Memo: estimated Vickers hardness requirement and candidate selection among crystals of space group Cm

Target: an estimated Vickers hardness of 4.8 GPa, within 0.1 GPa, among 10 crystals of space group Cm. Each candidate is calculated in turn with GFN1-xTB in tblite.

From earlier calculations, the bulk modulus of each candidate is:

| candidate | bulk modulus (GPa) |
|---|---|
| GaB3P2N2 | 158.1 |
| Al7InAs3P5 | 66.2 |
| Al2In3AsP4 | 65.7 |
| Ga3In3AsP5 | 69.2 |
| Ga4SbAs2P | 59.2 |
| Si2Ge2Sn | 74.1 |
| GaInP2 | 72.1 |
| Al6SbAsP4 | 69.7 |
| In4AsP3 | 63.6 |
| Al2Ga4SbAs3P2 | 63.2 |

For crystals of space group Cm, earlier results link a higher bulk modulus to a higher estimated Vickers hardness in most cases. The choice of candidates follows that trend.

1. Ga3In3AsP5 was calculated first and gives 4.4 GPa.
2. Since the result falls short, Si2Ge2Sn is chosen for its higher bulk modulus of 74.1 GPa. Result: 4.8 GPa.

The crystal meets the requirement, so no further candidates are checked. Total: two runs.